A search over crystals of space group P6_3/mmc for a given maximum zone-centre phonon frequency without LO shift

Among 10 crystals of space group P6_3/mmc, one is sought with a maximum zone-centre phonon frequency without LO shift of 496.88 cm⁻¹, within 20.00 cm⁻¹. Since each maximum zone-centre phonon frequency without LO shift must be calculated with LDA in VASP 6.6.1, the candidates are taken one by one.

Earlier calculations give the mean nearest-neighbour distance for each candidate, as shown below.

```
candidate  mean nearest-neighbour distance (Å)
NaIn2                                   2.9866
Na2MgCd                                 3.0091
BaS                                     3.0358
TiGe                                    2.4794
Pd                                      2.7094
NbMoN2                                  2.1520
LiO                                     1.7593
ScAl3C3                                 2.0462
Na2MgHg                                 2.9628
Na2MgZn                                 2.9172
```

Since earlier results for crystals of space group P6_3/mmc show that a larger mean nearest-neighbour distance mostly comes with a lower maximum zone-centre phonon frequency without LO shift, the candidates are chosen with this in mind. We begin with Pd, which gives 238.22 cm⁻¹. Since the value lies below the target, NbMoN2 follows, with its smaller mean nearest-neighbour distance of 2.1520 Å. It yields 619.00 cm⁻¹. From the last two results, a linear estimate places the target near a mean nearest-neighbour distance of 2.3308 Å. TiGe, with 2.4794 Å, is the nearest candidate left and gives 339.91 cm⁻¹. After three runs, the search ends without a match. The results so far, together with the rule that guided the search, place the wanted crystal at a mean nearest-neighbour distance between 2.1520 Å and 2.4794 Å, yet none of the remaining candidates falls within that interval. The closest result was obtained for NbMoN2, at 619.00 cm⁻¹.